The density of GaAlP2 (P-4m2) is to be brought to 3.264 g/cm³, within 0.005 g/cm³, by varying the biaxial strain in the (100) plane. Each run is an RPBE+D3 calculation in GPAW. The accessible settings are limited to -2.4, -1.6, -0.8 and 0 %.

Starting at 0 %, the result is 3.158 g/cm³. -1.6 % is chosen next, because the value is too low and stretching a crystal usually lowers its density. It gives 3.228 g/cm³.

Drawing a straight line through the last two results puts the target near -2.42 %. The run at -2.4 %, the nearest setting, gives 3.263 g/cm³. The target 3.264 g/cm³ is met within the tolerance, and the search ends.